The aim here is to find the biaxial strain in the (001) plane at which Cd3Ni3Au2 (Pmmm) attains a volume per atom of 15.09 Å³, to within 0.02 Å³. The answer comes from calculations with PET-OMAD-S, run in UPET 0.3.1. Within this study, a crystal can be computed at -0.8, 0, +0.8 and +1.6 % only.

A first calculation at +0.8 % yields 15.23 Å³. It is well established that stretching a crystal usually gives it more volume. As the current result was too high, the setting 0 % was the sensible next choice, and it returned 15.14 Å³. The two latest results, joined by a straight line, suggest about -0.44 %. At -0.8 %, the closest available value, the calculation gives 15.05 Å³. No setting met the target. The results at -0.8 % and 0 %, which are neighbouring settings, bracket 15.09 Å³, yet neither lies within the tolerance. The closer of the two is -0.8 %, at 15.05 Å³, and a straight-line interpolation between them reaches the target near -0.44 %.

For reference, all of the runs discussed so far are collected in the following table, in the sequence in which they were made.

| strain (%) | volume per atom (Å³) |
|---|---|
| 0.8 | 15.23 |
| 0 | 15.14 |
| -0.8 | 15.05 |